# Control of volume per atom in Zn2HgTe2Se (P3m1) by pressure

We determine, with Stillinger-Weber calculations in LAMMPS, the pressure that brings the volume per atom of Zn2HgTe2Se (P3m1) to 27.076 Å³ within 0.100 Å³. Calculations are available only at 0, 2, 4 and 6 GPa.

The search begins at 0 GPa, with a result of 27.941 Å³.

Given that pressure lowers the volume per atom and that the present value is too high, the next run uses 2 GPa. Its result is 27.011 Å³.

The target value 27.076 Å³ is reached within the tolerance, which ends the search.

An exact value of 27.076 Å³ corresponds, by interpolation between the runs, to about 1.86 GPa.